**Sb2TeSeS (R3m): the band gap as a function of the biaxial strain in the (0001) plane**

The aim is to find the biaxial strain in the (0001) plane at which Sb2TeSeS (R3m) has a band gap of 0.57 eV, to within 0.01 eV. Each run uses G0W0@PBE in VASP. The geometries come from an earlier relaxation with PBE+D3(BJ). No setting other than -0.75, 0, +0.75 and +1.5 % is available for a run.

The search begins at 0 %, which gives 0.63 eV. The result lies above the target. To learn which way to move, a second run is made at −0.75 %. It gives 0.66 eV. By a linear estimate from the two most recent runs, the target lies at about +1.50 %. At +1.5 %, the nearest available setting, the result is 0.49 eV. A straight line through the last two runs reaches the target at about +0.44 %. The nearest available setting is +0.75 %, which gives 0.57 eV. This meets the tolerance. The search is complete.